This section shows how to search a set of 14 crystals of three elements for a density of 3.870 g/cm³, within 0.300 g/cm³. The density of each candidate is calculated in turn with LDA in VASP. We already know the mean atomic mass of all candidates. It is listed below.

```
candidate  structure  mean atomic mass (u)
Hf2TeSe3        P3m1                   120
Ni3PtGe4          R3                    83
MgCN2       P6_3/mmc                    16
GaNO4         P3_121                    25
Zn3SeS2         Imm2                    57
AlFe2Re      Heusler                    81
Si7SnC8        F-43m                    26
NaZn2Al2      I4/mmm                    42
WMoS4          P-3m1                    68
Y2SeS         P4/mmm                    72
Mn2FeNi       P4/mmm                    56
NbVO4          P-6m2                    35
MnIrSi          Pnma                    92
Ge2SnAs         Pmm2                    85
```

To choose among the candidates, we can draw on earlier results for crystals of three elements. In these, crystals with a higher mean atomic mass mostly have a higher density.

A first calculation is made for Ni3PtGe4. The result is 10.180 g/cm³.

This is too high, so we next choose a crystal with a lower mean atomic mass: MgCN2, whose mean atomic mass is 16 u. It gives 2.560 g/cm³.

A straight line through the last two results places the target at a mean atomic mass of about 28 u. Of the remaining candidates, Si7SnC8 comes nearest, with 26 u, and it gives 3.941 g/cm³.

Since the value lies within the tolerance, this is the crystal we set out to find. In total the search required three runs.